For SiO2 (rutile), which thickness of a film with (001) faces brings the ionisation energy to 6.974 eV, within 0.010 eV? We calculate it with LDA, using GPAW 26.7.0. Before these calculations, the structures had been relaxed with r2SCAN. The available runs are at 4, 6.7, 9.4 and 12.1 Å only.

We start at 6.7 Å and get 7.112 eV. That is too high. One run does not tell us which way to go, so we try 4 Å next and get 7.214 eV.

That step went the wrong way, so we try 9.4 Å, on the other side. It gives 6.980 eV. The result matches 6.974 eV within the tolerance, which ends the search after three runs.